# Finding the pressure that gives Sr2CrN3 (P-1) the wanted lattice parameter c

Calculations with UPET 0.3.1 at the PET-OMat-S level are employed to determine the pressure at which the lattice parameter c of Sr2CrN3 (P-1) equals 6.4735 Å within 0.0100 Å. In practice this question can only be addressed at 0, 3, 6 and 12 GPa, since these are the only settings at which runs are possible.

A calculation at 0 GPa provides the starting value of 6.6721 Å. The result so far was too high, and since pressure usually shortens the lattice parameters, the next run used 3 GPa, which gave 6.6125 Å. Drawing a straight line through the last two points suggests roughly 10.0 GPa, so the run is made at the nearest setting, 12 GPa, which yields 6.4754 Å. As this result falls within the tolerance around the target of 6.4735 Å, the search stopped at this point.